Searching crystals of four elements for a wanted mean nearest-neighbour distance

The task is to find, among 9 crystals of four elements, a crystal with a mean nearest-neighbour distance of 2.648 Å give or take 0.030 Å. We work through the candidates one by one, using LDA in VASP 6.6.1.

The mean atomic mass of the candidates is already available and is listed here.

| candidate | mean atomic mass (u) |
|---|---|
| Zn2Si2Sb3As (C2) | 78.39 |
| Hf2Ge2SeS (P4mm) | 102.21 |
| BaScO2F (P4/mmm) | 46.66 |
| MgGeSn2N4 (I-4) | 48.80 |
| CoNi2PtSi2 (P3m1) | 71.26 |
| Hg8Te4SeS3 (P3m1) | 143.14 |
| B6AsP2N3 (P31m) | 20.31 |
| MgAg4Pt4Pb3 (Pmm2) | 154.81 |
| Ga3In2AuSb6 (P3m1) | 113.86 |

Among crystals of four elements, a higher mean atomic mass usually goes with a larger mean nearest-neighbour distance, according to earlier results. This helps us decide which candidate to try next. First up is Zn2Si2Sb3As. Its mean nearest-neighbour distance is 2.467 Å. The value lies below the target, so we turn to Hf2Ge2SeS, whose mean atomic mass of 102.21 u is higher. It comes out at 2.648 Å. This is the crystal that meets the target, found after two runs.